# B2SbP (P-4m2): the pressure that gives the wanted volume per atom

The aim is a volume per atom of 14.543 Å³ for B2SbP (P-4m2), within 0.040 Å³. The pressure required is searched for with rSCAN in GPAW. No settings other than 0, 2, 4, 6 and 8 GPa were considered in the runs.

A first run at 6 GPa gives 13.964 Å³. It is known that pressure lowers the volume per atom. As the current value is too low, 4 GPa is run next and gives 14.150 Å³. From the last two runs, a straight line suggests about −0.2 GPa. The closest setting available is 0 GPa, which yields 14.562 Å³. This is within the tolerance, and the search is ended.

The complete sequence of runs is given in the table below.

| pressure (GPa) | volume per atom (Å³) |
|---|---|
| 6 | 13.964 |
| 4 | 14.150 |
| 0 | 14.562 |